Finding a crystal with a set mean nearest-neighbour distance among crystals of space group P3m1

Which of 8 crystals of space group P3m1 has a mean nearest-neighbour distance of 2.415 Å, within 0.020 Å? I calculate the mean nearest-neighbour distance one candidate at a time with r2SCAN in VASP.

The table shows the mean atomic mass, which is known for all candidates.

| candidate | mean atomic mass (u) |
|---|---|
| VMoC | 53 |
| GaB2As3 | 53 |
| GaIn5As5P | 87 |
| TaSi5C6 | 33 |
| Al2In4Sb3P3 | 81 |
| AgGaS2 | 60 |
| HfNb2Mo3N6 | 61 |
| Al2Ga2SbAs3 | 67 |

Guide for the choice: in earlier results for crystals of space group P3m1, crystals with a higher mean atomic mass have mostly had a larger mean nearest-neighbour distance. My first run is for GaIn5As5P. The mean nearest-neighbour distance is 2.581 Å. Above the target, so the next candidate should have a lower mean atomic mass. Al2Ga2SbAs3, at 67 u, gives 2.482 Å. The result is above the target. Next is HfNb2Mo3N6, whose mean atomic mass is lower at 61 u. It gives 2.203 Å. Search ended without a match. The results and the guiding rule point to a mean atomic mass between 61 u and 67 u, but none of the remaining candidates falls in that interval. Closest result: Al2Ga2SbAs3, with 2.482 Å.